### A target formation energy among crystals of space group P4/m

Target: a formation energy of −0.767 eV/atom, with a tolerance of 0.100 eV/atom. Candidates: 8 crystals of space group P4/m. Each is calculated in turn with PBE in SIESTA 5.4.2.

The candidates and their volume per atom, as found in earlier calculations, are these:

| candidate | volume per atom (Å³) |
|---|---|
| Sr4Zr3HfO12 | 14.1 |
| Ag2SnPbI6 | 43.6 |
| Tl2SnPbI6 | 46.5 |
| Li2SnPbI6 | 44.8 |
| Na2SnPbI6 | 45.6 |
| Sr4ZrHf3O12 | 14.0 |
| Li2TaNbO6 | 11.5 |
| Li5LaSi4 | 17.7 |

For crystals of space group P4/m, earlier results show that the formation energy is mostly higher where the volume per atom is larger. We let this guide the search.

We start with Li2TaNbO6. Its formation energy comes out as −2.686 eV/atom.

The result is below the target, which points to a crystal with a larger volume per atom. For Li2SnPbI6, with a volume per atom of 44.8 Å³, the value obtained is −0.852 eV/atom.

This crystal meets the target, and the search ends after two runs.